In this exercise, the estimated Vickers hardness of 12 crystals that contain tin is calculated one candidate at a time, using SevenNet-0 in SevenNet, until one comes within 0.3 GPa of 4.9 GPa.

The table below lists the volume per atom of every candidate, taken from earlier calculations.

| candidate | volume per atom (Å³) |
|---|---|
| Si5Sn3 (R3) | 23.433 |
| Si4GeSn3 (R3) | 24.054 |
| Si2Sn2C (R3m) | 20.836 |
| Si5Sn2C (Cmm2) | 20.465 |
| Si7Sn (P-4m2) | 21.744 |
| Si10GeSn (Cm) | 21.530 |
| Ge9Sn (R3m) | 25.010 |
| Si2Ge2Sn (Cm) | 24.344 |
| Si6GeSnC6 (R3m) | 12.536 |
| GeSn (wurtzite) | 30.010 |
| Ge3Sn3N8 (R-3m) | 11.971 |
| Si7Ge4Sn (Cm) | 22.559 |

Earlier results for crystals that contain tin show that those with a larger volume per atom mostly have a lower estimated Vickers hardness, and we use this to guide the choice. The first candidate is GeSn, whose estimated Vickers hardness comes out at 1.8 GPa. This is too low, so the next candidate should have a smaller volume per atom: Ge9Sn, with 25.010 Å³. It gives 1.5 GPa. The result for Ge9Sn moved away from the target, against the rule of thumb, so the volume per atom is not all that matters. The search continues. To bring the value up, we pick a crystal with a smaller volume per atom: Si5Sn2C, at 20.465 Å³. This gives 4.6 GPa. The target of 4.9 GPa is met within the tolerance, so this is the crystal we wanted.